For Al8In2Sb5P5 (Cm), the aim is a density of 3.53 g/cm³ within 0.02 g/cm³. The share of Sb replaced by As is varied, and each setting is calculated with PBEsol in CP2K 2026.2. The available settings for this search are 0, 20, 60, 80 and 100 %, so the answer has to be taken from these alone.

The initial setting is 0 %, and it gives 3.88 g/cm³.

With the first run at the extreme setting and its value too high, there is no room to move outward. The search proceeds with 20 % and obtains 3.81 g/cm³.

Going further in the same direction, to 60 %, gives 3.68 g/cm³.

The change was in the right direction but too small, so we go on to 80 % and obtain 3.60 g/cm³.

Drawing a straight line through the two most recent points gives roughly 98 % for the target. The closest setting we can use is 100 %, and it yields 3.52 g/cm³.

Since this matches the target of 3.53 g/cm³ within the tolerance, no further runs are needed.